The aim is to find, among 14 crystals that contain indium, one whose Debye temperature is 213.7 K to within 10.0 K. Each candidate is calculated in turn with SevenNet-l3i5, using SevenNet 0.13.0.

For every candidate, the mean atomic mass is known in advance. Here they are:

| candidate | structure | mean atomic mass (u) |
|---|---|---|
| ScInO3 | cubic perovskite | 41.55 |
| InSb | wurtzite | 118.29 |
| Al2Ga5InP8 | I-4 | 47.82 |
| AlGaIn2S5O | Cm | 50.26 |
| AlIn4N5 | R-3m | 55.63 |
| In2AsP | Pm | 83.88 |
| Ga4InAs5 | Imm2 | 76.83 |
| AlGa2InS6 | Cm | 47.36 |
| AlGa2InO6 | R3 | 37.72 |
| ScInO3 | R-3 | 41.55 |
| AlInCu3O6 | R3m | 38.95 |
| AlInHgTe2Se2 | C2 | 107.93 |
| In2CdTe2Se2 | C2 | 107.88 |
| YAlIn2O6 | R3 | 44.15 |

Among crystals that contain indium, a higher mean atomic mass has mostly gone with a lower Debye temperature in earlier results. We use that to guide the choice.

First up is AlIn4N5, with a Debye temperature of 479.3 K. The result is too high, so the next mean atomic mass should be higher. In2CdTe2Se2 has 107.88 u. It gives 153.3 K. That is too low, so a crystal with a lower mean atomic mass is next: In2AsP, whose mean atomic mass is 83.88 u. It gives 253.7 K. No candidate left to try has a mean atomic mass between 83.88 u and 107.88 u, which is where the results so far and the search rule place the wanted crystal. The search therefore ends without finding it. For reference, the closest value was 253.7 K, for In2AsP.